Here we look for a crystal with a basal-plane lattice thermal conductivity at 300 K of 10.31 W/(m K), within 0.50 W/(m K), among 14 crystals that contain zinc. One candidate at a time is calculated with r2SCAN using the unnamed plane-wave code.

Before starting, here is the mean atomic mass of each candidate, which is already known.

| candidate | structure | mean atomic mass (u) |
|---|---|---|
| Zn2TeS | R3m | 72.6 |
| Zn2GaCuS4 | I-42m | 49.0 |
| ZnCu2GeTe4 | I-4 | 96.9 |
| Zn2GaIn3O8 | R-3m | 48.1 |
| ZnCd5Te6 | P3m1 | 116.1 |
| Zn4S3O | P6_3mc | 46.7 |
| Zn4Te3Se | P-4m2 | 90.4 |
| Zn3CdSe4 | P-4m2 | 78.1 |
| Zn2CdSe3 | P3m1 | 80.0 |
| MgZn5Se2S4 | P3m1 | 53.1 |
| Zn2Cd3Te5 | R3m | 110.6 |
| HgZnTe2 | P-4m2 | 130.3 |
| ZnCd5Se6 | P3m1 | 91.8 |
| CdZnS2 | P3m1 | 60.5 |

Here a trend helps: among crystals that contain zinc, a higher mean atomic mass mostly goes with a lower basal-plane lattice thermal conductivity at 300 K, according to earlier results. This guides which candidate to try next.

We begin with Zn2GaCuS4. Its calculated basal-plane lattice thermal conductivity at 300 K is 15.38 W/(m K). The value lies above the target. A crystal with a higher mean atomic mass is therefore next: Zn3CdSe4, whose mean atomic mass is 78.1 u. It gives 8.55 W/(m K). Using a straight line through the two latest results, the estimate is a mean atomic mass of about 70.6 u. Of the candidates left, Zn2TeS (72.6 u) is closest, and its result is 10.26 W/(m K). This is the crystal we were looking for, so the search is finished.